The question is which biaxial strain in the (0001) plane gives Ti8C5 (R-3m) a mean nearest-neighbour distance of 2.1053 Å, allowing 0.0006 Å. It is settled by PBEsol calculations in the unnamed code. Calculations are available only at the following settings: 0, +0.5, +1 and +1.5 %.

The first run, at +1.5 %, gives 2.1093 Å. So far the result is too high, and stretching a crystal usually moves its atoms apart. The search therefore moves to +0.5 %, which gives 2.1009 Å. Drawing a straight line through the two latest results puts the target near +1.02 %. At +1 %, the nearest setting, the result is 2.1051 Å. The search is complete after three runs, since the result lies within the tolerance.